The task is to find which of 11 crystals with the half-Heusler structure has an isotopically pure lattice thermal conductivity at 300 K of 7.65 W/(m K), within 0.60 W/(m K). The isotopically pure lattice thermal conductivity at 300 K is calculated one candidate at a time with PET-OMat-S in UPET.

Here is the transverse speed of sound of each candidate, taken from earlier calculations:

```
candidate  transverse speed of sound (km/s)
TaCoSn                                 2.65
HfPtSi                                 2.51
TiPdGe                                 2.79
ScNiSb                                 3.22
LuNiSb                                 2.65
ScPtSb                                 2.37
ScAuSn                                 2.14
ZrCoAs                                 3.33
ScPdSb                                 2.66
VRuSb                                  2.15
YNiBi                                  2.44
```

A helpful pattern from earlier work on crystals with the half-Heusler structure is that those with a higher transverse speed of sound mostly have a higher isotopically pure lattice thermal conductivity at 300 K. We can use that to decide which candidate to try.

I started with ScNiSb, which gives 12.89 W/(m K). The value is too high. Going to a lower transverse speed of sound leads to TiPdGe at 2.79 km/s, which gives 24.94 W/(m K). The rule of thumb did not hold for TiPdGe, whose value moved away from the target. The transverse speed of sound is only part of the picture, and the search goes on. Since the value is too high, we picked ScAuSn, which has a lower transverse speed of sound of 2.14 km/s. The result is 8.01 W/(m K). This crystal is the answer, since its result is within the tolerance of the target.